Out of 9 crystals that contain aluminium, we want the one with an effective electron mass of 0.108 mₑ within 0.008 mₑ. The effective electron mass comes from PBE+D4 calculations in CP2K, done candidate by candidate. Before these calculations, all structures had been relaxed with PBEsol. Before starting, it helps to have the band gap of each candidate at hand. These values come from earlier calculations:

```
candidate        structure  band gap (eV)
Al3GaIn8P12             P1           1.14
Al5Ga2InSb2As6          Pm           0.60
Al2Ga3As5              R3m           0.88
AlGaIn6P8               Pm           0.80
Al4Ga4SbAs7             Pm           0.42
AlGaCu2O4             P312           1.40
AlInAsP         I2_12_12_1           1.26
AlIn3As2P2            Fmm2           0.65
Al3InN4               P3m1           1.45
```

For crystals that contain aluminium, earlier results show an effective electron mass that is mostly larger where the band gap is larger. We let this guide which candidate to try.

For Al5Ga2InSb2As6, the first candidate, the effective electron mass is 0.071 mₑ. Since we fell short, we look for a larger band gap. AlIn3As2P2, at 0.65 eV, gives 0.055 mₑ. With AlIn3As2P2 we went further from the target instead of closer. The band gap clearly does not decide everything, but we continue. Since we fell short, we look for a larger band gap. Al2Ga3As5, at 0.88 eV, gives 0.058 mₑ. To bring the value up we choose a larger band gap: AlInAsP has 1.26 eV and gives 0.103 mₑ. That meets the target of 0.108 mₑ within the tolerance, and the search stops here.